Which of these 12 crystals of three elements reaches a mean nearest-neighbour distance of 1.86 Å? A miss of up to 0.04 Å is allowed. We compute the mean nearest-neighbour distance of one candidate after another, using PBEsol in VASP 6.6.1.

The mean atomic mass is already known for every candidate. It is listed below.

| candidate | structure | mean atomic mass (u) |
|---|---|---|
| CeCdPd | P-62m | 119.6 |
| Ta2CN | P3m1 | 97.0 |
| YGaN2 | R3m | 46.7 |
| SiGeO4 | P2 | 27.5 |
| AuPdSn2 | P-31m | 135.2 |
| K2SnSe3 | P-1 | 72.3 |
| Nb5CrGa2 | P-4m2 | 82.0 |
| ZnAl2Pt | P-3m1 | 78.6 |
| Ge3Pb5O8 | Imm2 | 86.4 |
| ScGaNi2 | Heusler | 58.0 |
| MnPtGe | P6_3/mmc | 107.5 |
| NbGe3O8 | P-4m2 | 36.6 |

Earlier results for crystals of three elements show a pattern. Those with a higher mean atomic mass mostly have a larger mean nearest-neighbour distance. This guides our choice.

We begin with SiGeO4. It gives 1.66 Å. This is below the target. Next comes YGaN2, whose mean atomic mass is higher: 46.7 u. It gives 2.03 Å. Drawing a straight line through the last two results suggests a mean atomic mass of about 37.9 u. Next is NbGe3O8, which comes nearest with 36.6 u. It returns 1.88 Å. So this crystal is the one sought. We stop here.